## The minimum optical phonon frequency across crystals with the half-Heusler structure that contain silicon and the search for a desired value

There are 14 crystals with the half-Heusler structure that contain silicon to choose from, and the aim is a minimum optical phonon frequency of 245.77 cm⁻¹, within 8.00 cm⁻¹. Each candidate's minimum optical phonon frequency is computed separately at the PBE level in GPAW 26.7.0.

The table below lists the volume per atom of each candidate, taken from calculations carried out previously.

| candidate | volume per atom (Å³) |
|---|---|
| GaCuSi | 16.57 |
| TiPtSi | 17.13 |
| MnHgSi | 20.46 |
| HfPtSi | 18.99 |
| PdMoSi | 17.34 |
| NiMoSi | 14.67 |
| TiNiSi | 14.46 |
| MnAgSi | 18.08 |
| NbNiSi | 15.18 |
| MnPtSi | 16.41 |
| PtMoSi | 17.31 |
| VNiSi | 13.78 |
| GaAuSi | 19.09 |
| VCoSi | 13.33 |

Earlier results for crystals with the half-Heusler structure that contain silicon show that those with a larger volume per atom mostly have a lower minimum optical phonon frequency, and this guides the choice of candidate.

The calculation for PdMoSi, the first candidate, yields 192.43 cm⁻¹.

The value lies below the target, and NbNiSi, whose volume per atom of 15.18 Å³ is smaller, is tried next. The result is 252.00 cm⁻¹.

This is the crystal that was looked for, and no further candidates need be examined.